### Screening crystals of space group I4/mmm by longitudinal speed of sound

The aim is to find, among 9 crystals of space group I4/mmm, one with a longitudinal speed of sound of 4.79 km/s, within 0.20 km/s. Candidates are calculated one by one with PET-OMat-S in UPET. The volume per atom of every candidate is known from earlier calculations:

| candidate | volume per atom (Å³) |
|---|---|
| Ti2NbCN2 | 10.31 |
| Sc2AlN3 | 10.67 |
| TaGa3 | 16.03 |
| Sc2GaN3 | 11.07 |
| Cu3Ir | 12.64 |
| FeN | 8.21 |
| YAl8Ru4 | 15.98 |
| ZrPd7As2 | 16.91 |
| Sc2InN3 | 12.06 |

For crystals of space group I4/mmm, earlier results show volume per atom and longitudinal speed of sound mostly moving in opposite directions. A larger volume per atom therefore points to a lower longitudinal speed of sound. For Ti2NbCN2, the first candidate, the longitudinal speed of sound comes out as 8.81 km/s. The value exceeds the target, which points to a larger volume per atom. TaGa3, with 16.03 Å³, gives 4.76 km/s. This is the crystal the search was looking for.